# Finding a crystal with a target effective electron mass among crystals of space group F-43m that contain oxygen

Suppose we need a crystal with an effective electron mass of 0.47 mₑ, within 0.01 mₑ, and we have 9 crystals of space group F-43m that contain oxygen to choose from. The effective electron mass is calculated with PBE+U in VASP, one candidate at a time.

For each candidate we also know the band gap from previous calculations. These values are collected in the following table.

```
candidate   band gap (eV)
BaCaZrTiO6            2.6
BaMgZrTiO6            1.3
SiGeO4                3.8
BaSrTiSnO6            2.7
GeSnO4                1.7
BaZrTiSnO6            2.5
BaTiSnPbO6            2.7
TiGeO4                4.0
GeCO4                 2.8
```

A helpful pattern comes from earlier results for crystals of space group F-43m that contain oxygen: when the band gap is larger, the effective electron mass is mostly larger too. We use this to decide where to look.

For BaTiSnPbO6, the first candidate, the result is 0.44 mₑ. This is too low, so we next try a crystal with a larger band gap: SiGeO4, whose band gap is 3.8 eV. It gives 0.47 mₑ. So this is the crystal we were looking for, with a result close enough to 0.47 mₑ. The search took two runs.